Reaching a wanted Fermi velocity in RuMo (WC type): a scan of the biaxial strain in the (0001) plane

The question here is which biaxial strain in the (0001) plane brings the Fermi velocity of RuMo (WC type) to 4.7 ×10⁵ m/s within 0.1 ×10⁵ m/s. It is answered with PBEsol calculations in Elk. At settings other than -1.2, 0, +1.2 and +2.4 %, no runs could be done.

Starting at 0 % gives a value of 5.1 ×10⁵ m/s.

This lies above the target. To find out which way to go, a second run is made at +2.4 %, and it gives 4.4 ×10⁵ m/s.

From a straight line through the last two runs, the target should be reached near +1.4 %. The run at +1.2 %, the nearest available setting, gives 4.8 ×10⁵ m/s.

The difference from the target is within the tolerance, and the search was complete after three runs.